**Screening crystals of space group R-3m that contain silicon for a target mean nearest-neighbour distance**

This search looks among 9 crystals of space group R-3m that contain silicon for one with a mean nearest-neighbour distance of 2.500 Å, within 0.010 Å. Candidates are calculated one by one with PBEsol in GPAW.

All candidates have a known mean atomic mass. The table gives these values.

<table>
<tr><th>candidate</th><th>mean atomic mass (u)</th></tr>
<tr><td>LaPt2Si</td><td>139.29</td></tr>
<tr><td>NiPtSi4</td><td>61.02</td></tr>
<tr><td>Nb2CoNiSi2</td><td>59.93</td></tr>
<tr><td>LaNi2Si</td><td>71.10</td></tr>
<tr><td>LaPd2Si</td><td>94.96</td></tr>
<tr><td>TaWSi2</td><td>105.24</td></tr>
<tr><td>CoPdSi2Ge2</td><td>61.13</td></tr>
<tr><td>V2SiC</td><td>35.49</td></tr>
<tr><td>LaCu2Si</td><td>73.52</td></tr>
</table>

We choose candidates using a trend in earlier results for crystals of space group R-3m that contain silicon. In these, the mean nearest-neighbour distance is mostly larger when the mean atomic mass is higher.

1. We start with LaCu2Si, which gives 2.560 Å.
2. This is too high, so the next candidate has a lower mean atomic mass: NiPtSi4, with 61.02 u. It gives 2.369 Å.
3. A straight line through the last two points suggests a mean atomic mass of about 69.59 u. The candidate left that comes nearest is LaNi2Si, with 71.10 u. It gives 2.496 Å.

This crystal meets the target. The search took three runs.